Among 11 crystals that contain thallium, the aim was to find one whose density is 3.04 g/cm³, give or take 0.20 g/cm³. Each candidate was calculated in turn with r2SCAN, using VASP.

The mean atomic mass of every candidate is already known and is listed below.

| candidate | structure | mean atomic mass (u) |
|---|---|---|
| ScTlF4 | P4/mmm | 54 |
| Mg10Al3Tl | Cm | 38 |
| LaTl | CsCl type | 172 |
| AlGaTlP3 | P3m1 | 66 |
| TlAgSe2 | I-4m2 | 118 |
| Na2Tl | P6/mmm | 83 |
| LiTl2SbI6 | Fm-3m | 130 |
| ScTlS2 | P6_3/mmc | 78 |
| Y2GaTlO6 | R3 | 55 |
| Li2TlSe2 | I4/mmm | 75 |
| TlAuAs2 | P4/mmm | 138 |

Earlier results for crystals that contain thallium show that those with a higher mean atomic mass mostly have a higher density, and I used that to guide the choice.

First up was Y2GaTlO6, at 6.92 g/cm³. That is too high, so the next candidate had a lower mean atomic mass: Mg10Al3Tl, at 38 u. It gave 2.92 g/cm³. So this is the crystal in question, and the search ended after two runs.